Using LDA in VASP 6.6.1, we calculate the effective hole mass of 16 crystals that contain zinc in sequence until one reaches 0.403 mₑ within 0.030 mₑ. Previous calculations provide the following values of band gap for the candidates:

| candidate | structure | band gap (eV) |
|---|---|---|
| MgZn2Te3 | Imm2 | 1.6 |
| ZnTe | zinc blende | 1.3 |
| Rb2Zn3TeN2 | P6/mmm | 0.8 |
| Mg5ZnO6 | P-3m1 | 3.7 |
| Zn5Cd3S8 | Pm | 1.5 |
| Zn2SiGeP4 | I-4 | 1.0 |
| MgZn3Cd2Se6 | P31m | 1.0 |
| MgZn5Se6 | P3m1 | 1.4 |
| Zn8Cd2TeSe4S5 | Pm | 0.9 |
| SrCa3Zn2W2O12 | P1 | 3.0 |
| Mg2ZnCd2HgTe6 | C2 | 0.9 |
| MgZnCd4Se5S | Pm | 0.8 |
| Zn5Te4S | R3m | 0.5 |
| Mg3ZnS4 | P3m1 | 2.6 |
| Mg3ZnO4 | P3m1 | 2.2 |
| Zn2Cd2SeS3 | Pmm2 | 1.0 |

For crystals that contain zinc, a larger effective hole mass has mostly been found together with a larger band gap, and the selection relies on this.

We start with Zn5Te4S, which gives 0.190 mₑ. The value is too low. Next comes Zn2SiGeP4, with a larger band gap of 1.0 eV, giving 0.248 mₑ. Linear estimation gives a band gap of about 2.3 eV for the target. Among the candidates left, Mg3ZnO4 lies nearest at 2.2 eV, and its result is 1.002 mₑ. The last two results, joined by a straight line, point to a band gap of roughly 1.2 eV. ZnTe, with 1.3 eV, is nearest among those left and returns 0.181 mₑ. Drawing a straight line through the last two results suggests a band gap near 1.5 eV. The nearest remaining candidate is Zn5Cd3S8 (1.5 eV), giving 0.400 mₑ. This crystal meets the target of 0.403 mₑ within the tolerance, so the search stops here.